At which biaxial strain in the (001) plane does the density of Li9BiSb2 (Immm) come to 3.97 g/cm³, within 0.01 g/cm³? This is answered with calculations using HSE06 in the unnamed code. At settings other than -1.5, -0.75, 0, +0.75 and +1.5 %, no runs could be done.

Starting at +1.5 % gives a value of 3.92 g/cm³. Up to this point the value was too low. It is known that stretching a crystal usually lowers its density, so the search moved to +0.75 % and obtained 3.97 g/cm³. The difference from the target is within the tolerance, and the search was complete after two runs.